The search covers 13 crystals that contain tungsten and seeks a formation energy of -1.0862 eV/atom, within 0.0400 eV/atom. The formation energy of each candidate is calculated separately with PET-OMat-S in UPET.

The table below lists the mean nearest-neighbour distance of every candidate, taken from earlier calculations.

```
candidate,mean nearest-neighbour distance (Å)
TiCu2W (P4/mmm),2.694
TaWCN (P-6),2.081
Nb5Cr4W (P4/mmm),2.705
WSi (Cmmm),2.554
Ir3Ru3W2 (P-6m2),2.710
AgW4 (Fmmm),2.737
TaW4 (R-3m),2.761
VW3CN3 (P3m1),2.160
WN (WC type),2.208
VWN2 (C2/c),2.130
Ni2CuW (Heusler),2.517
TiWN2 (P-6m2),2.161
TaCo6W (P-6m2),2.500
```

The choice of candidates is guided by earlier results for crystals that contain tungsten, in which a larger mean nearest-neighbour distance mostly coincides with a higher formation energy.

The calculation for Ir3Ru3W2, taken first, yields -0.2840 eV/atom. This result is too high, so the next candidate has a smaller mean nearest-neighbour distance: TiWN2, with 2.161 Å. It gives -1.0702 eV/atom. With this result the search for a crystal matching -1.0862 eV/atom is complete.